Screening of films that contain nickel by maximum atomic spin moment

This section looks for a maximum atomic spin moment of 3.148 μB, to within 0.090 μB, among 9 films that contain nickel. The maximum atomic spin moment of each candidate is computed separately with PBEsol in VASP. Values of the density of states near the Fermi level for all candidates were available from earlier calculations and are collected below.

\begin{tabular}{lrrr}
\hline
candidate & crystal structure & film & DOS within 0.2 eV of the Fermi level (states/eV per atom) \\
\hline
FeCo2Ni4(11-20) & R-3m & 4.9 Å & 1.3 \\
FeNi2Pd2Pt(100) & C2 & 8.7 Å & 1.1 \\
MnFe2Ni9(0001) & P-3m1 & 12.1 Å & 0.9 \\
NiPt3(001) & C2/c & 6.6 Å & 1.8 \\
ZnFeNi2(110) & Pmmm & 6.1 Å & 0.8 \\
Ni3Pd(110) & Pmmm & 6.2 Å & 1.8 \\
Ni3PdPt(100) & – & 7 Å, Pt at the surface & 1.8 \\
GdNiSi(100) & P4/nmm & 10.1 Å & 0.9 \\
NiCu(001) & C2/m & 4.2 Å & 1.3 \\
\hline
\end{tabular}

Among films that contain nickel, a higher density of states near the Fermi level has mostly gone with a smaller maximum atomic spin moment in earlier results, and the search uses this as a guide.

The search begins with Ni3PdPt(100). Its maximum atomic spin moment is 0.812 μB.

Being below the target, this calls for a lower density of states near the Fermi level. FeCo2Ni4(11-20), at 1.3 states/eV per atom, gives 2.936 μB.

This lies below the target. With its lower density of states near the Fermi level of 0.9 states/eV per atom, MnFe2Ni9(0001) is calculated next and gives 3.144 μB.

This result lies within the tolerance, so this crystal is the one looked for.